Screening selenium-doped crystals by change in volume per atom

The search covers 13 selenium-doped crystals. The goal is a change in volume per atom of 3.35 %, within 0.20 %. Each candidate is calculated in turn with r2SCAN+D3(BJ) in the unnamed code.

The candidates and their distances to the site's neighbours from earlier calculations are listed in the table.

| candidate | crystal structure | defect | mean distance to neighbours (Å) |
|---|---|---|---|
| TaBiO4 | P-1 | Se-doped, cell of 24 atoms | 2.543 |
| Bi3Te2S | P-3m1 | Se-doped, cell of 48 atoms | 2.888 |
| WS2 | P6_3/mmc | Se-doped, cell of 24 atoms | 2.522 |
| GeO2 | P4_2/mnm | Se-doped, cell of 48 atoms | 1.990 |
| MgAl2O4 | Cmcm | Se-doped, cell of 70 atoms | 2.256 |
| CaCl2 | R-3m | Se-doped, cell of 48 atoms | 3.025 |
| Hf3Te2 | I4/mmm | Se-doped, cell of 25 atoms | 2.756 |
| AlIn5As6 | Cm | Se-doped, cell of 36 atoms | 2.683 |
| GaP | wurtzite | Se-doped, cell of 48 atoms | 2.571 |
| Al4Bi2O9 | Pbam | Se-doped, cell of 30 atoms | 2.456 |
| InSbTe2S | R3m | Se-doped, cell of 35 atoms | 2.789 |
| BeCl2 | Ibam | Se-doped, cell of 30 atoms | 2.206 |
| BaZn2P2 | I4/mmm | Se-doped, cell of 25 atoms | 2.631 |

The candidates are selenium-doped crystals. In earlier results for such crystals, a larger distance to the site's neighbours mostly went with a smaller change in volume per atom. This rule guides the search. The first calculation, for Se-doped BaZn2P2, gives 1.01 %. This is below the target. A candidate with a smaller distance to the site's neighbours is needed, and Se-doped MgAl2O4 (2.256 Å) is chosen. It gives 3.33 %. This crystal is the one sought. No further candidates need checking.